RuSi (CsCl type): finding the biaxial strain in the (001) plane that gives the wanted density

We want the density of RuSi (CsCl type) to be 8.24 g/cm³, give or take 0.02 g/cm³. The setting we change is the biaxial strain in the (001) plane. Each run is an RPBE calculation in VASP 6.6.1. The calculations can be done at -1, 0, +1 and +2 %. No other settings are available.

First run: at 0 %, we get 8.37 g/cm³. The last value was too high. Since stretching a crystal usually lowers its density, the right move is toward +1 %. The result there is 8.25 g/cm³. Good, that is within the tolerance. No more runs are needed.